Matching a wanted change in volume per atom within a set of point defects in crystals that contain tellurium

Which of 13 point defects in crystals that contain tellurium has a change in volume per atom of −5.0 %, within 0.2 %? The change in volume per atom is calculated for one candidate at a time with r2SCAN in GPAW 26.7.0. The distance to the site's neighbours of each candidate is known from earlier calculations and is listed below.

| candidate | crystal structure | defect | mean distance to neighbours (Å) |
|---|---|---|---|
| CdHgTeSe | Pmm2 | 25% Sb | 2.7498 |
| LiGaTe2 | I-42d | Cd-doped, cell of 40 atoms | 2.8056 |
| Zn5HgTeS5 | P3m1 | Cd-doped, cell of 36 atoms | 2.5321 |
| PtBiTe | P2_13 | 12.5% W | 2.5292 |
| ScTe | P6_3/mmc | 25% W | 2.7716 |
| SnPb3Te3Se | P4/mmm | Bi-doped, cell of 32 atoms | 3.2090 |
| Na2Ag2TeSe | P4mm | Br-doped, cell of 24 atoms | 3.3405 |
| CaTe2 | Pa-3 | As-doped, cell of 24 atoms | 2.5477 |
| CdTe | wurtzite | P-doped, cell of 36 atoms | 2.5126 |
| Zr6NiTe2 | P-62m | 16.7% Hf | 2.5814 |
| Cd2HgTe2Se | P3m1 | 12.5% As | 2.5747 |
| GeTe | R3m | Ga-doped, cell of 32 atoms | 3.0285 |
| GaInTe2 | I4/mcm | 25% S | 2.3051 |

Among point defects in crystals that contain tellurium, a larger distance to the site's neighbours has in earlier results mostly gone together with a larger change in volume per atom. The search makes use of this tendency.

Cd-doped LiGaTe2 is calculated first. Its change in volume per atom is 0.7 %. The result is too high, so a crystal with a smaller distance to the site's neighbours is taken next: GaInTe2 with 25% S, with a distance to the site's neighbours of 2.3051 Å. It gives −4.9 %. With this result inside the tolerance, the crystal is identified and the search stops.